At what strain along [010] under uniaxial stress does the transverse strain of NiCuO2 (Pmmm) come to -0.23 %, within 0.02 %? To answer this, we carried out PBEsol calculations with the unnamed plane-wave code. Only the settings -1, -0.5, +0.5 and +1 % are accessible in these calculations.

A first run at -1 % gives 0.25 %. At this point the value is too high. It is known that a crystal that is stretched in one direction usually shrinks across it. Following this, we chose -0.5 %, which gives 0.12 %. Fitting a straight line to the last two points gives an estimate of about +0.85 %. The next run is at the nearest available setting, +1 %, and gives -0.24 %. This is within the tolerance of the target, and the search ends here.